For Nb4Zn3Al6Si3 (Pmm2), the share of Zn replaced by Ag that brings the volume per atom to 16.185 Å³ within 0.060 Å³ was sought through calculations with PBE in CP2K 2026.2. Results can be obtained at 0, 33.3, 66.7 and 100 %, and at no other settings.

A first run was made at 0 % and gave 15.472 Å³. With the first run placed at the end of the range and its value found to be too low, the settings on one side were excluded. The calculation at 66.7 % followed and gave 16.003 Å³.

By a linear estimate, the target is reached at about 90 %. The run at the nearest setting, 100 %, yielded 16.317 Å³. Between 66.7 % and 100 %, two neighbouring settings, the target of 16.185 Å³ is passed, but neither result lies within the tolerance. The nearer one belongs to 100 % and amounts to 16.317 Å³. On a straight line between the two, the target would be reached at about 86 %.